Which of these 13 crystals of four elements has a volume per atom of 17.207 Å³, give or take 0.500 Å³? One candidate at a time, rev-vdW-DF2 calculations in Quantum ESPRESSO answer that. The table lists the known mean atomic mass for each candidate.

```
candidate	mean atomic mass (u)
Al2B4Sb3N3 (P3m1)	42.0
Cu2WSe2S2 (P2)	76.1
SiSbTe2S (P1)	87.4
Mg2Ga2Te2S3 (P-3m1)	59.9
TiReMo2Te8 (P-6m2)	120.6
TiMoTe3S (P3m1)	93.1
HfPtSe2S2 (P3m1)	99.3
GeBi2Sb2S7 (P-3m1)	79.9
Pd4SnTe5Se5 (P3m1)	105.1
WMo3Te3Se5 (P3m1)	104.1
GaB5Sb3N3 (P-6m2)	44.3
Ge2SbAsTe5 (P3m1)	108.9
VMoP2Cl2 (P-6m2)	46.6
```

For crystals of four elements, earlier results suggest that a higher mean atomic mass usually comes with a larger volume per atom, so the choice follows that trend.

The first candidate is GaB5Sb3N3, and its volume per atom comes out as 15.568 Å³.

To bring the value up, Mg2Ga2Te2S3 is next, as its mean atomic mass is higher (59.9 u). The result is 24.130 Å³.

From a linear estimate, the target should be near a mean atomic mass of 47.3 u. Among the remaining crystals, VMoP2Cl2 (46.6 u) is closest and gives 16.863 Å³.

Close enough: this is the crystal that was wanted.